### Search among crystals of space group C2/m for a given mean nearest-neighbour distance

The question is which of 12 crystals of space group C2/m has a mean nearest-neighbour distance of 2.8096 Å, within 0.0300 Å. The mean nearest-neighbour distance is calculated with SevenNet-0 in SevenNet, one candidate after the other.

For all candidates, the mean atomic mass is known in advance:

| candidate | mean atomic mass (u) |
|---|---|
| Li2Cu3F6 | 28.96 |
| Al4SiO8 | 20.31 |
| YAlGa6N8 | 40.39 |
| SrZrC4 | 37.81 |
| Al2In2SiO8 | 33.82 |
| KAg3Se2 | 86.77 |
| Al5GaAs6 | 54.51 |
| CrAgO2 | 47.97 |
| Sc3In2N5 | 43.45 |
| LuTaO4 | 69.99 |
| AlGaS3 | 38.58 |
| Na4CuAuP2 | 51.80 |

Earlier results for crystals of space group C2/m show that those with a higher mean atomic mass mostly have a larger mean nearest-neighbour distance. This guides the choice.

The search begins with AlGaS3, which gives 2.3205 Å. This is too low. So a crystal with a higher mean atomic mass is next: Al5GaAs6, with 54.51 u. It gives 2.6469 Å. By a straight line through the last two points, the target lies at a mean atomic mass near 62.45 u. We pick LuTaO4, with 69.99 u. It gives 1.9745 Å. The result for LuTaO4 moved away from the target, against the rule of thumb. So mean atomic mass is not all that counts. The search goes on. We are too low. A crystal with a higher mean atomic mass should help. KAg3Se2 has 86.77 u and gives 2.7912 Å. This is the crystal the search looked for.